## Biaxial strain in the (110) plane and the volume per atom of BaTiO3 (cubic perovskite)

Calculations with PBE in SIESTA show at which biaxial strain in the (110) plane the volume per atom of BaTiO3 (cubic perovskite) comes to 12.712 Å³, within 0.040 Å³. The available settings are -4.5, -3, -1.5 and 0 %. No others can be used.

First, a run at 0 %. It gives 13.017 Å³.

The current result is too high. Because stretching a crystal usually gives it more volume, the search turned to -1.5 %, which gave 12.736 Å³. This is within the tolerance, and the search ends.